### Searching among crystals that contain lanthanum for a set value of effective hole mass

We look for a crystal among 9 crystals that contain lanthanum whose effective hole mass is 0.502 mₑ, to within 0.050 mₑ. Each candidate is calculated in turn, using PBE+D3(BJ) in VASP 6.6.1. The candidates and their minimum direct gaps, known from earlier calculations, are shown in the table below.

| candidate | minimum direct gap (eV) |
|---|---|
| LaBiSe2Cl2 (P4mm) | 1.4 |
| La4Te3S3 (R3m) | 1.0 |
| LaBiTe2O (P4/nmm) | 0.8 |
| LaBiI2O2 (P4mm) | 1.9 |
| LaBiO3 (Pmm2) | 1.8 |
| LaAlTe3 (P3m1) | 0.5 |
| LaGaTe3 (P3m1) | 0.3 |
| LaTeCl (P6_3mc) | 2.4 |
| La2Se3 (R-3m) | 2.1 |

Within crystals that contain lanthanum, the minimum direct gaps and effective hole masses from earlier results mostly rise together. A larger minimum direct gap thus points to a larger effective hole mass. This guides which candidate is tried next.

Candidate one is LaBiSe2Cl2. Its calculated effective hole mass is 1.142 mₑ. Too high, so we move to a smaller minimum direct gap. The candidate is LaBiTe2O, at 0.8 eV. The calculation yields 0.659 mₑ. A straight line through the last two results puts the target at a minimum direct gap of about 0.6 eV. Of the crystals left, LaAlTe3 comes nearest with 0.5 eV, and it gives 0.527 mₑ. The tolerance is met by this crystal. The search took three runs in total.